We run VASP with PBE on GaN (wurtzite) and change the biaxial strain in the (11-20) plane until the in-plane stress lands on 9.56 GPa, within 1.00 GPa. Here the calculations cover -3, -1.5, +1.5 and +3 % and no other settings.

Running first at +1.5 %, we get 5.26 GPa.

Right now we are too low. Here the physics helps: more stretching needs more tensile stress. That points us to +3 %, which gives 10.17 GPa.

That falls inside the tolerance around the target, and we are done after two runs.